At which biaxial strain in the (0001) plane does the minimum direct gap of SiGe (R-3m) reach 0.29 eV, within 0.01 eV? I answer this with PW91 calculations in VASP. Keep in mind that the calculations cover just -0.75, 0, +0.75 and +1.5 %. Values in between were not computed.

I start at 0 % and get 0.37 eV.

I am above the target and do not yet know in which direction to go. At +0.75 % I get 0.29 eV.

That is close enough to 0.29 eV, and the search ends.